**Determination of the biaxial strain in the (001) plane at which SrCa3Zn2N4 (Amm2) attains a prescribed volume per atom**

The aim is to find the biaxial strain in the (001) plane that brings the volume per atom of SrCa3Zn2N4 (Amm2) to 17.10 Å³, within 0.03 Å³. This is done by a sequence of calculations with r2SCAN in VASP 6.6.1. The settings open to calculation are restricted to -0.75, 0, +0.75 and +1.5 %.

The first run, at 0 %, gives 16.90 Å³. The value obtained so far is too low. Since stretching a crystal usually gives it more volume, the next run is made at +1.5 %, which gives 17.31 Å³. If the last two runs are joined by a straight line, the target is reached at about +0.73 %. The nearest setting that can be used is +0.75 %, where the value is 17.11 Å³. With this result the target of 17.10 Å³ is reached within the tolerance, and the search is ended.